This section determines the pressure at which KOs2S6 (Fd-3m) attains a density of 5.135 g/cm³, within 0.030 g/cm³, using r2SCAN calculations carried out in VASP. Calculations are available at 0, 2, 4 and 8 GPa and at no other settings.

The search opens with a run at 0 GPa, which gives 4.754 g/cm³. The value so far is too low. Since pressure raises the density, the next setting is 2 GPa, which gives 4.940 g/cm³.

Drawing a straight line through the two latest points, one expects the target at roughly 4.1 GPa. At 4 GPa, the nearest setting available, the calculation gives 5.115 g/cm³. Since this falls within the tolerance, the search is complete.

The complete sequence of runs, as carried out, is summarised in the following table.

```
pressure (GPa),density (g/cm³)
0,4.754
2,4.940
4,5.115
```